## Zinc vacancies selected by their defect formation energy

The aim is to find, among 12 zinc vacancies, a crystal with a defect formation energy of 5.17 eV, allowing 0.20 eV. Calculations with MACE-MPA-0 in MACE 0.3.16 are done for one candidate after another. Earlier calculations provide the outward shift of the neighbours for all of the candidates, summarised in the table that follows.

```
candidate	crystal structure	defect	mean outward shift of neighbours (Å)
ZnBeO2	P3m1	Zn vacancy, cell of 35 atoms	0.022
ZnAg3	P6_3/mmc	Zn vacancy, cell of 23 atoms	-0.011
Mg3Zn5Se4S4	Pm	Zn vacancy (site 4 of 5), cell of 31 atoms	0.000
Zn4CdO5	R3m	Zn vacancy (site 3 of 4), cell of 29 atoms	0.272
ZnTe	I-4m2	Zn vacancy, −1.2% biaxial strain in the (001) plane, cell of 31 atoms	-0.151
Mg2ZnCdO4	P3m1	Zn vacancy, cell of 31 atoms	0.195
ZnCuAgPt	Pmm2	Zn vacancy, cell of 31 atoms	-0.027
Zn2Al3GaO8	R-3m	Zn vacancy, cell of 27 atoms	0.088
ZnGeO3	R-3	Zn vacancy, cell of 39 atoms	0.078
TiVZn6	P4/mmm	Zn vacancy (next to 2 Ti, 2 V and 8 Zn), cell of 31 atoms	-0.016
Mg3Zn4O7	R3m	Zn vacancy (site 1 of 4), cell of 41 atoms	0.216
ZnGeN2	R-3m	Zn vacancy, cell of 27 atoms	0.115
```

Earlier results give a useful pointer here: among zinc vacancies, those with a larger outward shift of the neighbours tend, in most cases, to have a higher defect formation energy as well. A first calculation on the Zn vacancy in TiVZn6 yields 1.66 eV. As the value is too low, the next candidate should have a larger outward shift of the neighbours. For the Zn vacancy in Mg2ZnCdO4, with 0.195 Å, the calculation gives 4.68 eV. From a linear estimate based on the last two results, the target should lie at an outward shift of the neighbours near 0.229 Å. The nearest remaining candidate, the Zn vacancy in Mg3Zn4O7 at 0.216 Å, gives 4.65 eV. For the Zn vacancy in Mg3Zn4O7, the value moved the wrong way despite its outward shift of the neighbours, which shows that other factors play a part. The search goes on. Being below the target, this result leads us to the Zn vacancy in Zn4CdO5, which has a larger outward shift of the neighbours of 0.272 Å. The calculation returns 5.16 eV. This crystal is therefore the one being looked for, and the search stops.